Target minimum direct gap for TeSO6 (R-3): scan of pressure

Calculations with LDA in GPAW determine the pressure that brings the minimum direct gap of TeSO6 (R-3) to 1.882 eV within 0.010 eV. Runs are possible only at 0, 1.5, 3 and 4.5 GPa.

At 0 GPa the value is 1.799 eV. Since the first run, at an extreme setting, fell short, the remaining candidates all lie on one side. 1.5 GPa gives 1.861 eV. Correct direction but too small a step. Run at 4.5 GPa gives 1.979 eV. The runs at 1.5 GPa and 4.5 GPa bracket the target. Next, 3 GPa between them, giving 1.921 eV. Neither 1.5 GPa nor 3 GPa, the two settings whose results enclose 1.882 eV, is within tolerance. 1.5 GPa is closer, giving 1.861 eV. A straight line between them places the target at approximately 2.0 GPa.